Target volume per atom for Al5InP6 (C222): search over biaxial strain in the (001) plane

The biaxial strain in the (001) plane is sought at which Al5InP6 (C222) has a volume per atom of 20.732 Å³, to within 0.030 Å³. The volume per atom is calculated with r2SCAN using VASP. Calculations are available only at the following settings: -2.25, -1.5, -0.75 and 0 %.

A first calculation at -0.75 % gives 21.082 Å³. It is known that stretching a crystal usually gives it more volume. As the value was too high, the search moved to -1.5 %, and the result was 20.915 Å³. From a straight line through the two latest runs, the target lies at about -2.32 %. The nearest setting available is -2.25 %. It gives 20.743 Å³. This is within the tolerance, and the search was stopped after three runs.